Which of 11 crystals of two elements has a band gap of 6.986 eV, within 0.300 eV? The band gap is calculated for one candidate at a time with PBE0@PBE in GPAW 26.7.0. The calculations use structures relaxed earlier with PBE. Known values of mean atomic mass for the candidates are as follows.

| candidate | mean atomic mass (u) |
|---|---|
| TeSe2 (C2) | 95.2 |
| Al2O3 (C2/m) | 20.4 |
| Cs2Te3 (Cmc2_1) | 129.7 |
| Sn3N4 (Fd-3m) | 58.9 |
| WS3 (P4/ncc) | 70.0 |
| SiO2 (P2_1) | 20.0 |
| WO3 (P-42_1m) | 58.0 |
| SrTe (rock salt) | 107.6 |
| Ta2O5 (C2/m) | 63.1 |
| Ga2O3 (Ia-3) | 37.5 |
| YF3 (Pnma) | 36.5 |

For crystals of two elements, earlier results indicate that the band gap mostly falls as the mean atomic mass rises: a higher mean atomic mass usually means a smaller band gap. This informs the selection.

1. The first calculation, of Ga2O3, yields 4.485 eV.
2. Since the value is too low, SiO2 follows, with its lower mean atomic mass of 20.0 u. The result is 8.026 eV.
3. From the last two results, a linear estimate gives a mean atomic mass of about 25.1 u. The closest candidate left is Al2O3 (20.4 u), which gives 7.005 eV.

It is thus the crystal sought, found after three runs.